# Which of the crystals of space group P2 has the wanted effective electron mass

Among 9 crystals of space group P2, I looked for one with an effective electron mass of 0.82 mₑ, within 0.06 mₑ. I calculated the effective electron mass with PBE in CP2K, one candidate at a time. Before these calculations, the crystal structures were relaxed with PBEsol.

Earlier calculations give the minimum direct gap for all candidates. I list them below.

| candidate | minimum direct gap (eV) |
|---|---|
| SnSiO4 | 2.875 |
| Zn2TeSe | 0.491 |
| SiSn3O8 | 1.551 |
| MgCdW2O8 | 3.236 |
| MgHgW2O8 | 2.620 |
| MgZnW2O8 | 3.177 |
| Zr2HfTiO8 | 2.951 |
| LuScTa2O8 | 4.120 |
| WGePbO6 | 3.635 |

Among crystals of space group P2, the earlier calculations mostly pair a larger minimum direct gap with a larger effective electron mass. I applied this rule only to crystals of space group P2 when choosing the next candidate.

I calculated SnSiO4 first. The result was 0.49 mₑ. That is too low, so I moved to a crystal with a larger minimum direct gap: MgCdW2O8, at 3.236 eV. It gave 2.56 mₑ. A linear estimate from the last two results points to a minimum direct gap of about 2.933 eV. Among those left, Zr2HfTiO8 with 2.951 eV comes closest, and its result was 0.84 mₑ. With this result within the tolerance, the search is over after three runs, and this is the crystal I was after.